**Finding the biaxial strain in the (10-10) plane for a target density in ZnSiN2 (P3m1)**

We look for the biaxial strain in the (10-10) plane at which ZnSiN2 (P3m1) has a density of 4.69 g/cm³. A deviation of up to 0.01 g/cm³ is accepted. The calculations use PET-OMAD-S in UPET. The only settings that can be computed are -1, 0, +1 and +2 %.

A first calculation at 0 % yields 4.82 g/cm³. The last value was too high. It is known that stretching a crystal usually lowers its density. We therefore try +1 %. With this setting the result is 4.76 g/cm³.

By a linear estimate, the target lies at about +2.2 %. We take the nearest available setting, +2 %. The result is 4.69 g/cm³. The result falls inside the tolerance. The search is complete.